This part of the data set asks at which strain along [1-100] under uniaxial stress the volume per atom of Ga2TeSe (P-3m1) reaches 27.13 Å³, within 0.02 Å³. The answer comes from calculations with PBE+D3(BJ) in GPAW. Within this data set, results can only be looked up at -1.5, -0.75, 0, +0.75 and +1.5 %.

The search starts at 0 %, where the result is 27.24 Å³. We know that stretching a crystal usually gives it more volume. With the value so far too high, the next run is placed at -0.75 %. It gives 27.12 Å³. The result is within the tolerance, so the search stops here. For exactly 27.13 Å³, interpolation between the runs gives a setting of about -0.688 %.